This search looks for the thickness of a film with (10-10) faces at which the work function of HfNbAlC (P-3m1) comes to 3.896 eV, within 0.006 eV, using PBE in the unnamed code. We can run calculations only at 5.5, 8.3, 11.1 and 13.9 Å.

We start at 13.9 Å and obtain 3.885 eV. The first run uses a setting at the end of the available range and gives a value that is too low. Only settings on one side remain, so the next run uses 8.3 Å, which gives 3.970 eV.

Between 8.3 Å and 13.9 Å the result crosses the target, so we run at 11.1 Å and get 3.900 eV. With the result inside the tolerance around the target of 3.896 eV, the search finishes after three runs.